Matching a target density among crystals of space group P6_3/mmc

This search uses r2SCAN+rVV10 in the unnamed code to calculate the density of 9 crystals of space group P6_3/mmc, one at a time, until one comes to 9.872 g/cm³ within 0.300 g/cm³. For every candidate, the mean atomic mass is known in advance, as the table shows.

<table>
<tr><th>candidate</th><th>mean atomic mass (u)</th></tr>
<tr><td>Al3Rh</td><td>45.96</td></tr>
<tr><td>InCuO2</td><td>52.59</td></tr>
<tr><td>InAuO2</td><td>85.95</td></tr>
<tr><td>AlS</td><td>29.52</td></tr>
<tr><td>InTe</td><td>121.21</td></tr>
<tr><td>Co3Si</td><td>51.22</td></tr>
<tr><td>IrRu3</td><td>123.86</td></tr>
<tr><td>Ni3W2Si</td><td>95.31</td></tr>
<tr><td>ScAuO2</td><td>68.48</td></tr>
</table>

The choice is guided by a trend seen earlier for crystals of space group P6_3/mmc: those with a higher mean atomic mass tend to have a higher density.

The search opens with InCuO2, and the result is 6.451 g/cm³. That is too low, so a crystal with a higher mean atomic mass is next: InAuO2, whose mean atomic mass is 85.95 u. It gives 9.799 g/cm³. That is a match, which ends the search after two runs.